The transverse strain of TiNbN2 (P4/mmm) should come to −0.09 %, give or take 0.02 %. We vary the strain along [110] under uniaxial stress and compute the transverse strain with PET-MAD-S 1.6 in UPET. The available settings are -1, -0.5, +0.5 and +1 %. No other settings can be run.

A first calculation at −0.5 % returns 0.09 %. Because a crystal that is stretched in one direction usually shrinks across it, a result that is too high calls for a move toward +0.5 %. That run gives −0.08 %. This is within the tolerance, so the search ends.